**Screening crystals that contain iodine for a target band gap**

We have 11 crystals that contain iodine and want the one with a band gap of 4.205 eV, allowing 0.100 eV. The band gap is calculated with PBE0 in VASP for one candidate at a time. The structures used here come from an earlier relaxation with PBEsol.

The table below lists the mean atomic mass of each candidate, which is already known.

```
candidate           mean atomic mass (u)
NaI (rock salt)                    74.95
CsAgPb2I6 (P4/mmm)                141.66
CaI2 (Pnnm)                        97.96
CuAg3I4 (P-43m)                   111.84
BaIF (P4/nmm)                      94.41
Li6IBrCl4 (Cmmm)                   32.52
LiSe3I (P6_3)                      74.15
RbLi2BiI6 (Fm-3m)                 106.97
CrH12IN4Cl2 (C2/m)                 15.90
K5AuI2O2 (Pbam)                    67.83
K8SnPbI12 (P2/m)                   98.25
```

Earlier results tell us something useful here: among crystals that contain iodine, the band gap is mostly smaller when the mean atomic mass is higher. The choice of candidates follows this trend.

First we calculate LiSe3I and obtain 2.932 eV. The value is too low, so we choose Li6IBrCl4, which has a lower mean atomic mass of 32.52 u. The calculation gives 7.031 eV. A straight line through the last two results puts the target at a mean atomic mass of about 61.22 u. Of the remaining candidates, K5AuI2O2 (67.83 u) comes nearest, and it gives 4.207 eV. That meets the target of 4.205 eV within the tolerance, so this is the crystal we wanted.